Goal: find the pressure that brings the band gap of BAs (zinc blende) to 1.525 eV within 0.007 eV, using MS2 calculations in GPAW. I did not relax the structures in this step. They had been relaxed with PBEsol beforehand. My runs are limited to 0, 4, 8, 12 and 16 GPa.

A first calculation at 0 GPa yields 1.540 eV.
The first run was at the end of the setting range, and its value was too high. With only one direction left, I moved to 8 GPa, which gave 1.471 eV.
Somewhere between 0 GPa and 8 GPa the result should pass the target. At 4 GPa, inside that range, I get 1.504 eV.
Conclusion: no available setting gives 1.525 eV within tolerance. The results for 0 GPa and 4 GPa, which sit next to each other, fall on either side of it. 0 GPa comes closest with 1.540 eV. Interpolating linearly between the two, I expect the target at about 1.7 GPa.